Problem: which of the 9 crystals of three elements has an electronic permittivity of 5.942, to within 0.100? The electronic permittivity is calculated with PBE in the unnamed code, one candidate at a time.

From earlier calculations, the band gaps of the candidates are as follows.

```
candidate,band gap (eV)
CaCd3F8 (Pm-3m),3.483
In4BrCl3 (Cm),1.359
K2SiF6 (Fm-3m),7.182
Rb2PtF6 (P-3m1),2.609
Cs2RbCl3 (I4/mmm),4.792
CuScO2 (P6_3/mmc),2.362
SrPb2F6 (I4/mmm),4.445
AgBiO2 (P6_3/mmc),0.762
Mg2SiO4 (spinel),4.771
```

For crystals of three elements, earlier results show the electronic permittivity is mostly lower where the band gap is larger. That points the way. First, SrPb2F6: 2.868. Since the value falls short of the target, we choose a smaller band gap: In4BrCl3 (1.359 eV), which gives 5.930. We have found the crystal matching 5.942, after two runs.